**Biaxial strain in the (100) plane at which AlIn3AsN3 (Pm) attains the wanted density**

For AlIn3AsN3 (Pm), the biaxial strain in the (100) plane giving a density of 6.26 g/cm³ within 0.01 g/cm³ is located with LDA calculations in CP2K. Calculations can be carried out only at -1.2, 0, +1.2 and +2.4 %.

At 0 %, a value of 6.16 g/cm³ is obtained. It is known that stretching a crystal usually lowers its density. With the current value too low, -1.2 % was therefore chosen next, and 6.26 g/cm³ was obtained. This result lies within the tolerance of the target value, so no further runs were made.